Exercise: at which biaxial strain in the (11-20) plane does the density of InN (wurtzite) reach 6.47 g/cm³, within 0.01 g/cm³? Calculations with PW91 in SIESTA answer this. Runs are possible only at -1, -0.5, 0, +0.5 and +1 %.

A first run at 0 % yields 6.51 g/cm³. With the value too high and given that stretching a crystal usually lowers its density, the search moves to +1 %. Result: 6.43 g/cm³.

A linear estimate gives about +0.50 %. The nearest setting that can be run is +0.5 %. It gives 6.47 g/cm³. This lies within the tolerance, so the search ends after three runs.

The table below collects each run in turn, from first to last.

<table>
<tr><th>strain (%)</th><th>density (g/cm³)</th></tr>
<tr><td>0</td><td>6.51</td></tr>
<tr><td>1</td><td>6.43</td></tr>
<tr><td>0.5</td><td>6.47</td></tr>
</table>